Which of 8 crystals of the CsCl type that contain mercury comes to a Grüneisen parameter of 2.2, within 0.1? Calculations with PET-OMAD-S in UPET, made one candidate at a time, answer this. The bulk modulus of each candidate is known from earlier calculations and is listed in the following table.

| candidate | bulk modulus (GPa) |
|---|---|
| LiHg | 37.83 |
| LuHg | 75.37 |
| TlHg | 32.11 |
| YHg | 67.12 |
| BaHg | 26.65 |
| SrHg | 31.39 |
| MgHg | 52.36 |
| CaHg | 39.01 |

In earlier results for crystals of the CsCl type that contain mercury, those with a higher bulk modulus mostly had a larger Grüneisen parameter. I relied on this when choosing the next candidate. I began with YHg, which gave 2.0. This is too low, so I turned to a crystal with a higher bulk modulus: LuHg, whose bulk modulus is 75.37 GPa. It gave 2.2. This crystal is the one that was sought, and the search ended after two runs.